## Finding the biaxial strain in the (010) plane at which Si2Ge3SnN8 (Pm) reaches a given density

The problem is to find the biaxial strain in the (010) plane at which the density of Si2Ge3SnN8 (Pm) reaches 4.795 g/cm³, within 0.006 g/cm³. Calculations with PBE in VASP are used to answer it. The search is restricted to the settings at which runs can be performed, namely -0.5, 0, +0.5 and +1 %.

At +0.5 %, the initial run gives 4.715 g/cm³. We know from physics that stretching a crystal usually lowers its density. With the present value too low, the appropriate next setting is 0 %, and the calculation there gives 4.752 g/cm³. A straight line through the last two runs reaches the target at about -0.58 %. The nearest available setting is -0.5 %, which gives 4.791 g/cm³. This value is close enough to 4.795 g/cm³, and the search is complete after three runs.